## Searching crystals of three elements for a target minimum direct gap

There are 13 crystals of three elements to choose from. We want one with a minimum direct gap of 2.26 eV, give or take 0.09 eV. We calculate one candidate at a time with SCAN+rVV10 in VASP. Earlier calculations give the volume per atom for each candidate. They are listed in the table below.

| candidate | structure | volume per atom (Å³) |
|---|---|---|
| SrTiO3 | cubic perovskite | 11.878 |
| GaAgTe2 | I-42d | 29.853 |
| GaInS3 | Cmc2_1 | 22.212 |
| InBiS3 | R3m | 24.004 |
| MgCd2S3 | Immm | 19.262 |
| YAgO2 | R-3m | 16.286 |
| MgHfN2 | I4_1/amd | 10.920 |
| MgPb2S3 | Immm | 23.349 |
| MgSn2S3 | Immm | 22.318 |
| BiVO4 | I4_1/amd | 14.226 |
| Ba4MgO5 | I4/m | 18.443 |
| Be2SeS | P-4m2 | 15.622 |
| SrBi2O6 | P-31m | 15.886 |

Earlier results for crystals of three elements show a trend. Those with a larger volume per atom mostly have a smaller minimum direct gap. I used this to choose the next candidate. We start with Be2SeS. The result is 3.15 eV. Since the result is too high, we look for a larger volume per atom. GaInS3 has 22.212 Å³. Its result is 2.30 eV. This is within the tolerance of the target. So this is the crystal we were looking for.